For SiC (P6_3mc), a band gap of 2.256 eV is targeted, with a tolerance of 0.005 eV. The strain along [0001] under uniaxial stress is varied, and each setting is calculated with PBE in FLEUR. Each crystal structure had first been relaxed using PBEsol. The available runs cover the settings -0.5, 0, +0.5 and +1 %. No other setting can be run.

The search begins at +1 %, which gives 2.156 eV. The first run was made at an extreme setting. Its result was too low. This left only the settings on one side as candidates. The next choice was +0.5 %, which gave 2.192 eV. Drawing a straight line through the last two points places the target near -0.39 %. At -0.5 %, the nearest setting, the result is 2.259 eV. With this result, the target of 2.256 eV is met within the tolerance. The search is complete.

The table that follows records each run in the sequence in which it was performed.

```
strain (%)  band gap (eV)
1                   2.156
0.5                 2.192
-0.5                2.259
```